**Searching crystals of four elements for a given minimum direct gap**

This entry searches 11 crystals of four elements for a minimum direct gap of 2.3 eV within 0.1 eV, calculating one candidate at a time by AM05 in VASP 6.6.1. Before these calculations I relaxed the crystal structures with a different method, LDA.

The table below gives the known mean atomic mass of all candidates.

| candidate | mean atomic mass (u) |
|---|---|
| Si2Ge3SnN8 (Pm) | 36.1 |
| YBiTeO2 (I4mm) | 91.5 |
| MgV2CdO7 (C2) | 31.9 |
| V2ZnCdO7 (C2) | 35.6 |
| LaLuSc2O6 (P-3m1) | 50.0 |
| Al2GaInS6 (R3) | 43.1 |
| Li2TaNbO6 (C2) | 38.4 |
| ZnAg2GeS4 (I-4) | 60.2 |
| LaSc2BiO6 (P-3m1) | 53.4 |
| V2CdHgO7 (C2) | 47.9 |
| LaYSc2O6 (P-3m1) | 41.4 |

I choose candidates with the help of earlier results for crystals of four elements: in these, the mean atomic mass and the minimum direct gap mostly move in opposite directions, so a higher mean atomic mass points to a smaller minimum direct gap.

For LaYSc2O6, the first candidate, the result is 3.3 eV. The value exceeds the target. Next comes LaSc2BiO6, with a higher mean atomic mass of 53.4 u, and it gives 2.2 eV. The search is complete after two runs, since this is the crystal sought.